For AlN (P6_3/mmc), the biaxial strain in the (10-10) plane is varied until the band gap is 3.53 eV within 0.02 eV. Each run is a rev-vdW-DF2 calculation in CP2K. We can run at -1.5, -0.75, 0, +0.75 and +1.5 %, nothing in between.

The first run, at 0 %, gives 3.62 eV. Too high. With one point the direction is unknown, so the next run is at +0.75 %, giving 3.52 eV. The search ends with this run, as the result lies within the tolerance. Interpolated between runs, the point of exactly 3.53 eV lies near +0.675 %.